We look for the share of Te replaced by Se that brings the lattice parameter c of NaSbTe2 (R-3m) to 7.79 Å, with a tolerance of 0.03 Å, using LDA calculations in GPAW 26.7.0. Calculations can only be run at the following settings: 0, 25, 50, 75 and 100 %.

A first run at 25 % yields 7.64 Å.

This is too low. With only one run it is not clear which way to go, so a second run is made at 0 %. It gives 7.78 Å.

This is within the tolerance, so the search stops here.